Question for this entry: at which biaxial strain in the (001) plane does the volume per atom of CuGeO2 (Cmc2_1) come to 11.95 Å³ (within 0.03 Å³)? I answer it with PBE runs in VASP 6.6.1. For this, I am restricted to runs at -3, -2, -1 and 0 %.

Run 1 at 0 %: 12.30 Å³. The current value is too high, and stretching a crystal usually gives it more volume. That points me to −1 %, which came out at 12.11 Å³. A straight line through the last two runs reaches the target at about −1.8 %. The nearest setting available is −2 %, which gives 11.93 Å³. Close enough to 11.95 Å³. Search done.

For the record, these are all the runs in the order they were made.

| strain (%) | volume per atom (Å³) |
|---|---|
| 0 | 12.30 |
| −1 | 12.11 |
| −2 | 11.93 |